Finding the biaxial strain in the (111) plane that gives Mg3NF3 (Pm-3m) a chosen density

Question: at which biaxial strain in the (111) plane does the density of Mg3NF3 (Pm-3m) reach 3.31 g/cm³, within 0.01 g/cm³? Calculations with LDA in Quantum ESPRESSO answer it. Only the settings -1.2, 0, +1.2 and +2.4 % are available for runs.

At 0 % the first run gives 3.33 g/cm³. So far the value is too high, and stretching a crystal usually lowers its density. Hence the next run uses +2.4 %. Result: 3.21 g/cm³.

The target lies between the results at 0 % and +2.4 %, so the next run is at +1.2 %. It gives 3.27 g/cm³. The search ends without a match. Between 0 % and +1.2 % the result passes through 3.31 g/cm³, but neither run falls within the tolerance. 0 % comes closest with 3.33 g/cm³, and a straight line between the two results suggests about +0.4 %.

In order, the runs were as follows.

```
strain (%)  density (g/cm³)
0                      3.33
2.4                    3.21
1.2                    3.27
```